Screening crystals of four elements for a target effective electron mass

The target is an effective electron mass of 0.117 mₑ, within 0.020 mₑ. There are 15 crystals of four elements to choose from. Each is calculated in turn with AM05 in SIESTA.

For each candidate, earlier calculations provide the minimum direct gap. These values are given in the table.

| candidate | structure | minimum direct gap (eV) |
|---|---|---|
| Li2BiSbO6 | R3 | 1.477 |
| KLi2CuO2 | I4mm | 3.010 |
| NaAl2AgTe4 | I-4 | 1.575 |
| Mg4Al6SO12 | I-43m | 4.129 |
| Mg4AsNCl2 | I-4m2 | 1.299 |
| CdSnPb2Se4 | R3m | 0.316 |
| NbSn2BiO6 | Amm2 | 2.213 |
| Mg3ZnSi2O8 | R-3m | 3.606 |
| LiAlCd2Te4 | I-42m | 1.693 |
| Mg2ZrSnO6 | P4/mmm | 0.971 |
| SiGe2Sn3N8 | Pm | 0.914 |
| ZnBe3SeO3 | Pm | 0.684 |
| KCaIBr2 | Pmma | 3.655 |
| Cd4SiGeO8 | P3m1 | 0.977 |
| RbNaSeO4 | P-3m1 | 3.131 |

For crystals of four elements, earlier results link the minimum direct gap and the effective electron mass. A larger minimum direct gap mostly means a larger effective electron mass. The choice of candidates follows this rule.

Mg3ZnSi2O8 is the first candidate. It gives 0.337 mₑ.

This is too high, so the next candidate has a smaller minimum direct gap: NbSn2BiO6, with 2.213 eV. It gives 0.566 mₑ.

The result for NbSn2BiO6 moved away from the target, against the rule of thumb. So the minimum direct gap is not all that counts. The search goes on. Since the value is too high, we move to a smaller minimum direct gap. The candidate is CdSnPb2Se4 (0.316 eV), which gives 0.123 mₑ.

The result is close enough to the target of 0.117 mₑ. This crystal is the answer, found after three runs.